Which of 8 crystals of space group P4/mmm has an elastic constant C44 of 20.5 GPa, within 2.0 GPa? We calculate the elastic constant C44 for one candidate at a time with PET-OMat-S in UPET 0.3.1. The table below shows the volume per atom of each candidate, as found in earlier calculations.

| candidate | volume per atom (Å³) |
|---|---|
| Mn6GeSnC2 | 11.4 |
| V2FeRu | 12.8 |
| Fe9CoPt2 | 12.6 |
| ScGaN2 | 10.8 |
| Sr2TiNbO6 | 13.0 |
| CrMoO6 | 13.4 |
| Hf2NiRu | 16.6 |
| CuGeTeSe | 21.6 |

For crystals of space group P4/mmm, earlier results show that a larger volume per atom mostly goes with a lower elastic constant C44. This guides the choice.

The first candidate is Mn6GeSnC2. Its elastic constant C44 comes out as 49.1 GPa. The result exceeds the target, so a larger volume per atom is needed. CrMoO6 has 13.4 Å³ and gives 57.5 GPa. With CrMoO6, the value moved away from the target. So the volume per atom does not settle the result by itself. We keep searching. Since the value is too high, the next candidate has a larger volume per atom. That is Hf2NiRu, with 16.6 Å³. Its result is 58.6 GPa. The result for Hf2NiRu went the wrong way. The volume per atom does not fully control the result. The search continues. Since the value is too high, the next candidate has a larger volume per atom. That is CuGeTeSe, with 21.6 Å³. Its result is 20.0 GPa. That matches the target of 20.5 GPa. The search ends here.